### Screening crystals of four elements for a target longitudinal speed of sound

The task is to find, among 14 crystals of four elements, one with a longitudinal speed of sound of 5.0 km/s to within 0.2 km/s. I run PBEsol in the unnamed plane-wave code for one candidate after another.

For each candidate, the volume per atom from earlier calculations is:

```
candidate           volume per atom (Å³)
Ti2VCN2 (I4mm)                       9.2
TiNbRhMo (F-43m)                    15.3
Cd5Te2Se2S (R3m)                    29.7
La2MnNiO6 (R-3)                     11.3
AlGa3In2As6 (C222)                  24.4
SrZnCuGe2 (I-4m2)                   18.7
Al7Sb2As2P3 (R3m)                   23.4
Cs2CuAgO2 (C2/m)                    27.2
Al2Ga3InAs6 (C222)                  23.6
Si6GeSn3C2 (P3)                     19.1
Al2CuAgTe4 (I-42m)                  28.3
Mg2HfGeSe6 (R3)                     23.1
NbW2CN2 (Cm)                        10.3
WMoSi2Ge2 (P4mm)                    14.1
```

In earlier results for crystals of four elements, the longitudinal speed of sound mostly went down when the volume per atom went up. This guides the search.

My first run is for Si6GeSn3C2, and the result is 6.2 km/s. The result is above the target. Next is Al7Sb2As2P3, with a larger volume per atom of 23.4 Å³, which gives 5.9 km/s. That is too high, so I take a crystal with a larger volume per atom next: Cs2CuAgO2, whose volume per atom is 27.2 Å³. It gives 2.5 km/s. A linear estimate from the last two results gives a volume per atom of roughly 24.4 Å³. The closest remaining candidate is AlGa3In2As6 (24.4 Å³), which yields 4.6 km/s. From the last two results, a linear estimate puts the target at a volume per atom of about 23.9 Å³. Among the remaining crystals, Al2Ga3InAs6 is closest with 23.6 Å³. It gives 4.9 km/s. That matches the target of 5.0 km/s within the tolerance, and I stop after five runs.